# Locating a given elastic constant C13 among crystals of three elements

Out of 13 crystals of three elements, the search looks for one with an elastic constant C13 of 88 GPa ± 6 GPa. Each candidate is calculated in turn with PET-MAD-S 1.6 in UPET.

The table below lists, for each candidate, the volume per atom obtained in earlier calculations.

| candidate | structure | volume per atom (Å³) |
|---|---|---|
| AlW3C2 | P6_3/mmc | 12.36 |
| CaAg2S2 | P-3m1 | 20.85 |
| Al4P3N | R3m | 17.83 |
| Tl2IBr | P4/mmm | 35.41 |
| Ba2HfSe4 | I4/mmm | 31.13 |
| Ta3VS10 | P-4 | 22.99 |
| Ta2SiC | R-3m | 13.73 |
| Nb4CN2 | I4/mmm | 12.27 |
| TiAl2Rh | P-6m2 | 15.29 |
| Sn5PbC6 | P3m1 | 16.45 |
| Hg2PbP2 | P-4m2 | 23.63 |
| Zn3Ag3Au2 | P4mm | 16.19 |
| InCuAu2 | P4/mmm | 16.96 |

The search draws on a tendency seen in earlier results for crystals of three elements, where those with a larger volume per atom mostly have a lower elastic constant C13.

The search starts with Al4P3N, which gives 49 GPa.

Since the result is below target, AlW3C2 is chosen for its smaller volume per atom of 12.36 Å³. It gives 189 GPa.

The straight line through the two most recent results reaches the target at a volume per atom of about 16.31 Å³. Zn3Ag3Au2, whose volume per atom of 16.19 Å³ is nearest, yields 86 GPa.

The result is close enough to 88 GPa, so this is the crystal that was looked for. The search took three runs.